At which thickness of a film with (001) faces does the band gap of SiO2 (rutile) reach 2.21 eV, within 0.01 eV? Answered by PBE calculations in SIESTA. Settings other than 4, 8.1, 12.1 and 16.2 Å cannot be run.

At 4 Å the result is 1.78 eV.

Since the first run already sat at an end of the range and came out too low, the search can only move the other way. 8.1 Å gives 2.21 eV. This is within tolerance, and the search ends after two runs.